Here we search for the biaxial strain in the (110) plane at which the band gap of KLaSn2O6 (P4/mmm) equals 1.146 eV to within 0.020 eV, using PBE in SIESTA. We can only run the calculation at -1, 0, +1 and +2 %.

We start at 0 %, which gives 1.020 eV. We are below the target but do not yet know which way to go, so we also run at +1 %. That gives 0.854 eV. Following a straight line through the last two runs, the target falls at about -0.8 %. So the next run is at -1 %, the nearest available setting, giving 1.147 eV. That is within the tolerance, so the search stops here.

Here is a summary of all the runs above, listed in the order we ran them.

| strain (%) | band gap (eV) |
|---|---|
| 0 | 1.020 |
| 1 | 0.854 |
| -1 | 1.147 |